For 12 crystals that contain zinc, the question is which one has a minimum direct gap of 3.01 eV within 0.10 eV. Runs use HSE06@PBE with GPAW, one crystal at a time. Structures used here come from an earlier relaxation with PBE.

Known values of mean atomic mass for all candidates:

| candidate | mean atomic mass (u) |
|---|---|
| MgZn2HgSe4 (Pmm2) | 83.94 |
| Zn5CdO6 (P3m1) | 44.61 |
| Zn3WPb3Sb2O14 (P321) | 63.87 |
| MgZnO2 (Ama2) | 30.42 |
| K4ZnBiAs (R3m) | 72.24 |
| MgZnCd2O4 (Pm) | 47.31 |
| ZnCd5SeS5 (P3m1) | 72.23 |
| MgZn3O4 (Pm) | 35.56 |
| ZnIn2GeO6 (R-3) | 46.36 |
| Mg2Zn4SeS5 (P3m1) | 45.78 |
| Zn3P2 (Ia-3) | 51.62 |
| Mg2ZnCdO4 (Amm2) | 36.30 |

In earlier results for crystals that contain zinc, those whose mean atomic mass is higher mostly have a smaller minimum direct gap. The selection follows this rule, restricted to crystals that contain zinc.

Starting with MgZnO2, the calculated minimum direct gap is 3.55 eV. Above target, so a higher mean atomic mass is needed. Mg2ZnCdO4, at 36.30 u, gives 2.96 eV. The search stops here, since this crystal meets the target. Total: two runs.